The task is to find the share of Se replaced by Te that gives CdSe (zinc blende) a mean nearest-neighbour distance of 2.6919 Å, to within 0.0060 Å. The runs use PBE in GPAW 26.7.0. Calculations are available only at the following settings: 0, 25, 50, 75 and 100 %.

We start at 100 % and obtain 2.8558 Å.
Starting at an extreme setting gave a value above the target. The remaining candidates therefore all lie on one side, and 75 % is tried next. The result is 2.7652 Å.
From the last two runs, a linear estimate gives about 55 %. The closest available setting, 50 %, yields 2.7382 Å.
The linear estimate from the last two runs is about 7 %. We take 0 %, the nearest setting available, and obtain 2.6778 Å.
The results at 0 % and 50 % enclose the target. A run at 25 % gives 2.7090 Å.
Neither 0 % nor 25 % gives a result within the tolerance, although the target of 2.6919 Å falls between them and no setting lies in between. Of the two, 0 % comes closer, with 2.6778 Å. A straight line through both results meets the target at roughly 11 %.